Which biaxial strain in the (0001) plane brings the volume per atom of NiCu3 (R-3m) to 11.389 Å³ within 0.030 Å³? Runs with MEAM in LAMMPS 22 Jul 2025 answer this. The search is limited to -2, -1, 0, +1 and +2 %. Runs at other settings are not possible.

We start at 0 %. The result is 11.563 Å³. The value so far is too high. Since stretching a crystal usually gives it more volume, the next setting is -1 %. It gives 11.404 Å³. That matches 11.389 Å³ within the tolerance, and the search is done.